Finding the biaxial strain in the (001) plane at which MgF2 (rutile) reaches a set band gap

Aim: find the biaxial strain in the (001) plane at which the band gap of MgF2 (rutile) reaches 6.88 eV, within 0.01 eV. Calculations with PBEsol in GPAW answer this. The choice of setting is limited to -3, -2, -1 and 0 %.

Start at -1 %. The run gives 6.94 eV.

The value so far is too high. A second run follows at -2 %, to see which way to go. Result: 7.00 eV.

A straight line through the last two runs reaches the target at about 0.0 %. The nearest available setting is 0 %. It gives 6.87 eV.

This is close enough. The search stops.